The task is to determine the strain along [0001] under uniaxial stress at which the uniaxial stress of FeCo (R-3m) reaches -1.787 GPa, within 0.300 GPa. This is addressed by calculations with PET-OMat-S in UPET 0.3.1. Calculations are available only at the following settings: -1.5, -0.75, +0.75 and +1.5 %.

At -1.5 %, the initial run gives -3.257 GPa. The value so far is too low. Since more stretching needs more tensile stress, the next run uses -0.75 %, which gives -1.647 GPa. This satisfies the tolerance, and the search is concluded.